Finding the strain along [100] under uniaxial stress that gives Ti2NbN3 (Immm) a chosen uniaxial stress

We look for the strain along [100] under uniaxial stress that brings the uniaxial stress of Ti2NbN3 (Immm) to 4.40 GPa within 0.50 GPa, calculating with PET-OMat-S in UPET 0.3.1. Within this protocol, a run can be made at each of -1.5, -0.75, +0.75 and +1.5 %, and at no setting outside this list.

Starting at −1.5 %, the result is −5.03 GPa. So far the result is too low. It is known that more stretching needs more tensile stress. The search therefore continues with +0.75 %, and the calculation returns 2.41 GPa. The last two runs, joined by a straight line, point to roughly +1.35 %. The closest setting that can be used is +1.5 %, and it yields 4.74 GPa. That is within the tolerance, and no further run is needed.